Setting the in-plane stress of ZrN (rock salt) through the choice of biaxial strain in the (001) plane

Which biaxial strain in the (001) plane gives ZrN (rock salt) an in-plane stress of -19.8 GPa, within 2.0 GPa? Runs with PET-MAD-S 1.6 in UPET 0.3.1 settle it. Calculations are limited to the settings -3, -1.5, +1.5 and +3 %.

We start at +1.5 % and obtain 7.3 GPa.

So far the result is too high, and more stretching needs more tensile stress. The search therefore moves to -1.5 % and obtains -8.6 GPa.

A straight line through the last two results points to roughly -3.6 %. We take -3 %, the nearest setting available, and get -19.2 GPa.

That meets the target -19.8 GPa within the tolerance. Search complete after three runs.